### Which of the crystals of space group I4mm that contain nitrogen has the wanted density of states near the Fermi level

Goal: a density of states near the Fermi level of 0.33 states/eV per atom, with a tolerance of 0.01 states/eV per atom. Candidates: 10 crystals of space group I4mm that contain nitrogen. Method: LDA in Quantum ESPRESSO, one crystal per run. The crystal structures were relaxed beforehand with PBE. Known in advance, the mean atomic mass of each candidate is listed below:

\begin{tabular}{lr}
\hline
candidate & mean atomic mass (u) \\
\hline
ZrTi3NbN5 & 39.78 \\
HfNb2CN2 & 67.39 \\
HfTi2CN2 & 52.37 \\
Hf2Nb2MoN5 & 70.88 \\
ZrHf3CN3 & 85.09 \\
Nb2VCN2 & 46.13 \\
TiNb2CN2 & 45.62 \\
Zr2HfCN2 & 66.83 \\
Hf3TiCN3 & 79.67 \\
ZrHf2Nb2N5 & 70.41 \\
\hline
\end{tabular}

The choice rests on earlier results for crystals of space group I4mm that contain nitrogen. There, the density of states near the Fermi level is mostly lower where the mean atomic mass is higher.

The first candidate is Zr2HfCN2. Its density of states near the Fermi level comes out as 0.27 states/eV per atom. The last result is below the target, so the search moves to a lower mean atomic mass. HfTi2CN2, with 52.37 u, gives 0.33 states/eV per atom. The search ends here, after two runs. This crystal is the one sought.